Finding the biaxial strain in the (001) plane that gives Co2NiSn2S2 (C2/m) the density we want

We want the biaxial strain in the (001) plane at which the density of Co2NiSn2S2 (C2/m) reaches 7.064 g/cm³, within 0.010 g/cm³, and we find it with PBE calculations in VASP. The settings we can actually compute are -2.25, -1.5, -0.75 and 0 %, and that is the full list.

We start at 0 % and get 7.027 g/cm³.

Right now we are too low. Here the physics helps: stretching a crystal usually lowers its density. That points us to -1.5 %, which gives 7.146 g/cm³.

A straight line through our last two results says about -0.47 %. We pick -0.75 %, the setting nearest to it, and get 7.088 g/cm³.

The target of 7.064 g/cm³ falls between the results for -0.75 % and 0 %, two neighbouring settings, but neither result lands within the tolerance. The closer one is -0.75 %, at 7.088 g/cm³. If we draw a straight line between the two results, it reaches 7.064 g/cm³ at about -0.45 %.